This section finds the shear strain between [010] and [100] that gives NiPtSi2 (Pmn2_1) a mean nearest-neighbour distance of 2.3793 Å, within 0.0006 Å. All runs used SevenNet-0 as implemented in SevenNet 0.13.0. Only 0, +1.12, +2.25 and +3.38 % are available as settings for the runs.

The run at 0 % gives 2.3834 Å. Since the first run used an extreme setting and came out too high, the search could only continue in one direction. +2.25 % was next and gave 2.3758 Å. From a straight line through the last two results, the target lies at about +1.2 %. At +1.12 %, the closest setting, the value is 2.3795 Å. This meets the target within the tolerance. The search required three runs.

We list the runs in the table below. They appear in the order in which they were made.

\begin{tabular}{lr}
\hline
strain (\%) & mean nearest-neighbour distance (Å) \\
\hline
0 & 2.3834 \\
2.25 & 2.3758 \\
1.12 & 2.3795 \\
\hline
\end{tabular}